### Determination of the biaxial strain in the (0001) plane at which NiPtTe2 (R3m) attains a target mean nearest-neighbour distance

For NiPtTe2 (R3m), the biaxial strain in the (0001) plane giving a mean nearest-neighbour distance of 2.5484 Å, with a tolerance of 0.0010 Å, was searched for. The calculations were carried out at the LDA level using SIESTA. Runs are available at 0, +0.75, +1.5 and +2.25 % only.

The search was started at +0.75 %. The result was 2.5403 Å. A value that is too low has been obtained up to this point. Since stretching a crystal usually moves its atoms apart, the setting +2.25 % is selected next, and the result is 2.5577 Å. A linear estimate from the two most recent runs gives about +1.45 %. Since +1.5 % is the nearest available setting, it was used. The result was 2.5488 Å. This lies within the tolerance, and the search is ended.